The study seeks the biaxial strain in the (001) plane at which Na2CO3 (C2/m) has a minimum direct gap of 4.093 eV, within 0.005 eV. We run PBEsol in SIESTA to find it. Runs are available at -1.5, -0.75, 0, +0.75 and +1.5 % and at no other setting.

The first run, at 0 %, gives 4.052 eV.

This is too low, and one run does not show which way to go, so we try −1.5 % next. It gives 4.090 eV. The result lies within the tolerance, which ends the search after two runs.